Which of 11 crystals of three elements has an effective hole mass of 1.02 mₑ, within 0.07 mₑ? We calculate the effective hole mass for one candidate at a time with BLYP in VASP. The geometries used here come from earlier relaxations with PBE. Earlier calculations give the band gap for every candidate. These values are collected in the following table.

```
candidate,structure,band gap (eV)
SiSn3O8,Cmmm,1.15
Hf3Si3N8,P-6,2.34
Al3AsN2,Cmc2_1,2.05
YAl5N6,C2/m,2.02
Zr3HfO8,Immm,3.64
AlB6Sb7,R3,0.91
OsSbP,Pmn2_1,0.37
HfGeO4,Cmmm,1.54
LaScO3,I4/mcm,3.46
GaCuS2,I-42d,0.67
Ti3Si3N8,P-6,1.91
```

Among crystals of three elements, a larger band gap has mostly gone with a larger effective hole mass in earlier results. The search uses this to choose candidates.

The first candidate is YAl5N6. Its effective hole mass comes out as 0.54 mₑ. This is too low, so the next candidate has a larger band gap: Hf3Si3N8, with 2.34 eV. It gives 3.17 mₑ. Drawing a straight line through the last two results gives a band gap of about 2.08 eV for the target. Next, then, is Al3AsN2 (2.05 eV), with 0.97 mₑ. This is the crystal the search was looking for.